At which thickness of a hydrogen-capped film with (110) faces does the minimum direct gap of SiGe (zinc blende) reach 2.83 eV, within 0.06 eV? Calculations with HSE06@PBE in GPAW answer this. The structures were relaxed with PBEsol before these calculations. Runs are possible only at 3.9, 5.9, 7.9 and 9.8 Å.

The search starts at 9.8 Å. The result is 1.67 eV. The first run used a setting at one end of the range. Its value was too low. Only settings on one side remain. The next run uses 7.9 Å. It gives 1.84 eV. The result is still short of the target, though it moved the right way. The next run, at 5.9 Å, gives 2.16 eV. The step helped but did not reach the target. A further step to 3.9 Å gives 2.86 eV. This lies within the tolerance. The search ends after four runs.